### The biaxial strain in the (110) plane at which Sr2MnCoO6 (P4/mmm) reaches a chosen volume per atom

The target is a volume per atom of 11.26 Å³ for Sr2MnCoO6 (P4/mmm), with a tolerance of 0.02 Å³, and the setting to be varied is the biaxial strain in the (110) plane. The calculations are done with PBE in Quantum ESPRESSO 7.5. For this question, the available settings are -1.5, -1, -0.5 and 0 %. Runs at any setting in between cannot be made.

The search begins at −0.5 %, where the result is 11.21 Å³.

Stretching a crystal usually gives it more volume, as is known from physics. With the current value too low, this fixes the side on which the next setting lies, and 0 % was therefore run. Its result was 11.29 Å³.

Between the neighbouring settings −0.5 % and 0 %, the result passes through the target of 11.26 Å³, but neither setting itself lies within the tolerance. A straight line between their results suggests the target would be reached at about −0.19 %. The closest actual result is that of 0 %, namely 11.29 Å³.